### A search through crystals that contain cadmium for a given band gap

This search aims to find which of 14 crystals that contain cadmium reaches a band gap of 1.544 eV, to within 0.100 eV. The calculations use B1WC in VASP, one crystal after another. The geometry of each crystal came from an earlier relaxation with HSE06, a method other than the one used for the values here.

The following table gives the known mean atomic mass for every candidate.

| candidate | mean atomic mass (u) |
|---|---|
| CdHg2C3N6 (C2/m) | 53 |
| Al3GaCd4As4S4 (R3m) | 64 |
| CdSnO3 (R-3) | 56 |
| AlGa3Cd4As4S4 (R3m) | 70 |
| CdSiO3 (R-3) | 38 |
| Cd2SnO4 (Pbam) | 58 |
| GaCdAsS (R3m) | 72 |
| Cd2HgC3N6 (C2/m) | 45 |
| MgCd2S3 (Immm) | 58 |
| AlGaCd2As2S2 (Pm) | 67 |
| CdPbO3 (R-3) | 74 |
| AlCdAsS (R3m) | 62 |
| HfCdO3 (R-3) | 68 |
| CdCN2 (R-3m) | 38 |

Earlier results for crystals that contain cadmium offer a useful guide: among them, a higher mean atomic mass mostly goes with a smaller band gap. That pattern shapes the choice of which candidate to try.

The search starts with Cd2SnO4, which gives 1.861 eV. The value lies above the target. A higher mean atomic mass is needed, and AlCdAsS, with 62 u, gives 2.079 eV. AlCdAsS breaks the rule of thumb by moving away from the target, so more than the mean atomic mass must be at work. The search continues nonetheless. Being too high, the result points towards a higher mean atomic mass, so HfCdO3 is tried next. Its mean atomic mass is 68 u, and it yields 4.337 eV. Against expectation, HfCdO3 takes the value away from the target. The mean atomic mass alone cannot decide the matter, and the search goes on. Since the value is above the target, the search moves to a crystal with a higher mean atomic mass, namely CdPbO3 (74 u), which gives 1.069 eV. A linear estimate places the target at a mean atomic mass of around 73 u, so the next candidate is GaCdAsS, whose mean atomic mass is 72 u. It gives 1.353 eV. Since the value is below the target, the search moves to a crystal with a lower mean atomic mass, namely AlGa3Cd4As4S4 (70 u), which gives 1.548 eV. With that, the target of 1.544 eV is met within the tolerance, and the search has found its crystal after six runs.